The pressure at which Bi3Sb3Se4S2 (P3m1) reaches a target mean nearest-neighbour distance

We ask at which pressure the mean nearest-neighbour distance of Bi3Sb3Se4S2 (P3m1) reaches 2.8414 Å, within 0.0020 Å. We answer this with rev-vdW-DF2 calculations in VASP. Calculations are available only at 0, 1.5, 3 and 4.5 GPa.

The initial setting is 1.5 GPa. It yields 2.8536 Å.

The result to date is too high. The next step follows from the fact that pressure usually brings the atoms closer together. Setting 3 GPa gives 2.8408 Å.

The search is complete after two runs, as this result lies within the tolerance.